Which of the crystals that contain titanium has the formation energy we want

Out of 13 crystals that contain titanium, we want the one with a formation energy of −1.043 eV/atom, give or take 0.050 eV/atom. Each candidate gets its own HSE06 run in the unnamed plane-wave code.

Each candidate has a known volume per atom from earlier calculations. They are listed below.

| candidate | volume per atom (Å³) |
|---|---|
| Zr3TiNi4Ge4 (P-43m) | 16.16 |
| TiTe (WC type) | 20.64 |
| HfTiAl4 (F-43m) | 16.52 |
| Ti3Ag5 (Amm2) | 17.42 |
| TiGe3N4O2 (P1) | 14.62 |
| Ti5Ru3 (P4/mmm) | 14.80 |
| TiVCN (P4mm) | 9.10 |
| Zr4Ti4ZnAg3 (I4mm) | 18.98 |
| Ti6AlSnC2 (Fm-3m) | 14.56 |
| Ti2AlRu3 (P4/mmm) | 13.86 |
| TiTa2NbN4 (Pmm2) | 10.41 |
| HfTi3N4 (I4/mmm) | 9.96 |
| TiPt (P2_1/m) | 15.33 |

Earlier results for crystals that contain titanium show a pattern. Those with a larger volume per atom mostly have a higher formation energy. We use that to pick the next candidate.

For Ti3Ag5, the formation energy is 0.111 eV/atom. That's our starting point. Too high. So next we want a smaller volume per atom. That's TiVCN, at 9.10 Å³. It gives −1.114 eV/atom. Draw a straight line through the last two results. Target at a volume per atom of about 9.58 Å³. So we take HfTi3N4, whose volume per atom is 9.96 Å³. That gives −1.782 eV/atom. The rule of thumb didn't hold for HfTi3N4. Its result is further from the target. The volume per atom alone doesn't decide it. We carry on. Since the result is too low, we go to a larger volume per atom: Ti5Ru3, at 14.80 Å³, gives −0.748 eV/atom. From the last two points, a straight line gives a volume per atom of roughly 13.42 Å³. Ti2AlRu3 is closest among the rest, at 13.86 Å³. We get −1.006 eV/atom. That matches −1.043 eV/atom. This is the one. It took five runs.